Searching crystals of space group P-6m2 that contain carbon for a crystal with a wanted shear modulus

Which of 9 crystals of space group P-6m2 that contain carbon has a shear modulus of 28.8 GPa, within 2.0 GPa? We calculate the shear modulus one candidate at a time with SevenNet-l3i5 in SevenNet. From earlier calculations, the candidates have the following values of mean nearest-neighbour distance.

```
candidate,mean nearest-neighbour distance (Å)
MgZrInC,2.51
NbVC2,2.10
ZnCr4SnC2,2.18
MgTaInC,2.43
Ca3TiAs2C,2.64
MgHfInC,2.48
VTl2CS,2.41
VMo2C3,2.16
Zr3Ta2C5,2.33
```

Earlier results for crystals of space group P-6m2 that contain carbon show that those with a larger mean nearest-neighbour distance mostly have a lower shear modulus, which guides our choice among them.

Our first calculation, for Ca3TiAs2C, yields 13.8 GPa.

The value is too low, and MgZrInC, having a smaller mean nearest-neighbour distance of 2.51 Å, is therefore examined. It gives 27.8 GPa.

This crystal fits the search, and no further candidates need to be checked.